## Notes on biaxial strain in the (0001) plane and the target volume per atom of Al10WMo (P312)

Question: at which biaxial strain in the (0001) plane does the volume per atom of Al10WMo (P312) reach 15.37 Å³, within 0.04 Å³? Calculations with MACE-MPA-0 in MACE are used to find out. We can set up runs at -2, -1, 0, +1 and +2 % and at no other setting.

The first setting tried is 0 %, which gives 15.14 Å³.

So far the value is too low. Known from physics: stretching a crystal usually gives it more volume. Next run uses +1 % and gives 15.35 Å³. Close enough to 15.37 Å³. Stopped after two runs.